### Crystals of space group Im-3m screened for volume per atom

The task is to find, among 9 crystals of space group Im-3m, one with a volume per atom of 8.1 Å³, within 0.3 Å³. Candidates are calculated one by one with PBE in VASP. The table lists the mean atomic mass of each candidate, which is already known:

| candidate | mean atomic mass (u) |
|---|---|
| Al4Ir | 60.0 |
| Pt3Te | 178.2 |
| Nb3B | 72.4 |
| Ti4Ta | 74.5 |
| Hf4Cd | 165.3 |
| B3As4 | 47.4 |
| Ge3Se5 | 76.6 |
| Al4Cu | 34.3 |
| ZrH3 | 23.6 |

Earlier work on crystals of space group Im-3m links mean atomic mass to volume per atom. A higher mean atomic mass mostly comes with a larger volume per atom. The choice of candidates follows this. The search begins with Al4Ir. The result is 19.2 Å³. The result is above the target, so we pick a crystal with a lower mean atomic mass. This is ZrH3, with 23.6 u. It yields 8.0 Å³. After two runs, ZrH3 reaches 8.0 Å³, which meets the target of 8.1 Å³.